## Tuning the mean nearest-neighbour distance of Si4SnC5 (R3m) by pressure

To establish the pressure at which the mean nearest-neighbour distance of Si4SnC5 (R3m) equaled 1.8915 Å to within 0.0020 Å, a series of PBE calculations was run in VASP 6.6.1. Only the settings 0, 3, 6, 9 and 12 GPa were available for the calculations.

The starting point was 9 GPa, with a result of 1.8842 Å.

Because pressure usually brings the atoms closer together and the last result was too low, the search proceeded to 6 GPa. This run gave 1.8922 Å.

This met the target of 1.8915 Å within the tolerance, completing the search after two runs.